Among 9 crystals of three elements, I'm looking for one whose band gap comes to 6.5 eV, within 0.1 eV. Method: PBE0 in VASP, one candidate per run. Before these calculations, the structures had been relaxed with PBEsol.

Known mean atomic mass for all candidates:

```
candidate  structure  mean atomic mass (u)
Ca2Ta2O7       Fd-3m                    50
Zr3SiO8        P-43m                    36
K3TeH          Pm-3m                    49
HfTiO4        P2_1/m                    48
K2BaS2         P-3m1                    56
TaCu3S4        P-43m                    62
HgCdTe2          R3m                   142
Ga3InP4        P-43m                    56
TiSi2O6         C222                    22
```

For crystals of three elements, previous results show the band gap is mostly smaller where the mean atomic mass is higher. We use this to pick the next candidate.

I started with Ca2Ta2O7, which gives a band gap of 4.4 eV.

That's too low, so next is a crystal with a lower mean atomic mass: TiSi2O6, at 22 u. It gives 6.8 eV.

The last two results, joined by a straight line, point to a mean atomic mass of about 26 u. Among the candidates left, Zr3SiO8 is nearest, with 36 u, and gives 6.5 eV.

So this crystal is the one, and no further candidates need checking.